At what share of Sb replaced by As does BSb (zinc blende) reach a Debye temperature of 605.2 K, within 10.0 K? Calculations with PBEsol in Quantum ESPRESSO 7.5 can answer that, as follows. Runs can be set up at 0, 25, 50, 75 and 100 %, but not at any setting other than these.

The first run, at 25 %, gives 507.1 K.

Since the result is too low and a single run cannot tell the direction, I checked 50 % as well. The result there is 551.3 K.

Drawing a straight line through the last two points puts the target near 80 %. I used 75 %, the closest available setting, and got 606.5 K.

That counts as a match for the target, and the search is finished after three runs.